How the biaxial strain in the (001) plane sets the in-plane stress of MoAs (Pnma)

Suppose we need the in-plane stress of MoAs (Pnma) to be 2.4 GPa, to within 0.5 GPa. At which biaxial strain in the (001) plane does that happen? Calculations with PBEsol in the unnamed code can tell us. For this question, the allowed settings are -2, -1, +1 and +2 %. A run at any other setting is not possible.

Starting at +2 %, the result is 4.7 GPa. So far the value is too high. Since more stretching needs more tensile stress, the next setting should lie on the side this points to, so we try -1 %. It gives -2.8 GPa. Using a straight line through the two latest results, the estimate is about +1.1 %. The closest setting we can use is +1 %, and it yields 2.5 GPa. This result is close enough to the target of 2.4 GPa, and the search stops here after three runs.